Search over biaxial strain in the (0001) plane for a chosen minimum direct gap of Ga8Se7S (P3m1)

The task is to find the biaxial strain in the (0001) plane at which the minimum direct gap of Ga8Se7S (P3m1) reaches 0.598 eV, within 0.020 eV. Each run is a PBE+D3(BJ) calculation in VASP. The set of permitted settings is limited to -1, -0.5, 0, +0.5 and +1 %.

Starting at 0 %, the run returns 0.807 eV. With one result too high and no direction known, the next run goes to -1 %. It gives 1.039 eV.

The linear estimate from the last two runs is about +0.90 %. The run at +1 %, the closest available setting, gives 0.587 eV. This is within the tolerance of the target, and the search ends after three runs.